Question: which of 10 crystals of space group C2/m has a density of 7.6 g/cm³, within 0.3 g/cm³? We calculate the density with PBEsol in VASP, one candidate at a time.

The mean atomic mass is known for all candidates. Here it is:

<table>
<tr><th>candidate</th><th>mean atomic mass (u)</th></tr>
<tr><td>Cd2HgC3N6</td><td>45</td></tr>
<tr><td>TaNb2C3</td><td>67</td></tr>
<tr><td>NaNiO2</td><td>28</td></tr>
<tr><td>Zn3Sn2Te5</td><td>107</td></tr>
<tr><td>Hf2TaNbC4</td><td>85</td></tr>
<tr><td>Li2HF</td><td>8</td></tr>
<tr><td>Co5NiIr2</td><td>92</td></tr>
<tr><td>MgZn2O3</td><td>34</td></tr>
<tr><td>AlIn3S4</td><td>62</td></tr>
<tr><td>YAl2GaN4</td><td>34</td></tr>
</table>

Earlier results on crystals of space group C2/m link the two properties. Where the mean atomic mass is higher, the density is mostly higher as well, and this guides which candidate to try.

We start with Li2HF, which gives 1.8 g/cm³.

Too low. So next a crystal with a higher mean atomic mass: AlIn3S4, whose mean atomic mass is 62 u. It gives 4.6 g/cm³.

Too low, so we go to a higher mean atomic mass: Hf2TaNbC4 (85 u), which gives 12.2 g/cm³.

On a straight line through the last two points, the target needs a mean atomic mass of roughly 71 u. Nearest among those left: TaNb2C3, at 67 u. It gives 10.2 g/cm³.

So this is where the search stops. Going by the results so far and the rule we used to pick candidates, the crystal we want should have a mean atomic mass between 62 u and 67 u. None of the untried candidates falls in that range. The closest we got was TaNb2C3's, at 10.2 g/cm³.